Using UPET with PET-OMat-S, we search for the biaxial strain in the (0001) plane that brings the density of Sc3Al2N5 (R-3m) to 4.50 g/cm³ within 0.02 g/cm³. Runs can be carried out only at -4.5, -3, -1.5 and 0 %, with no intermediate settings.

The search begins at −3 %, with a result of 4.39 g/cm³.

−4.5 % is chosen next because the value is too low and stretching a crystal usually lowers its density. This run gives 4.51 g/cm³. The search is complete after two runs, since this value matches the target within the tolerance.